Using PET-OMAD-S in UPET, we look for the pressure that brings the volume per atom of KLaHfTiO6 (F-43m) to 12.350 Å³, allowing a tolerance of 0.030 Å³. It should be kept in mind that the calculations were restricted to 0, 2, 4, 6 and 8 GPa.

At 0 GPa, the initial run returns 12.731 Å³. The current value is too high, and the physics offers a clear guide here: pressure lowers the volume per atom. Following this, the search turns to 4 GPa, where the value is 12.461 Å³. Fitting a straight line to the last two results gives an estimate of about 5.6 GPa. The nearest available choice is 6 GPa, where the calculation returns 12.343 Å³. With the result now inside the tolerance, the search ends. It required three runs in all.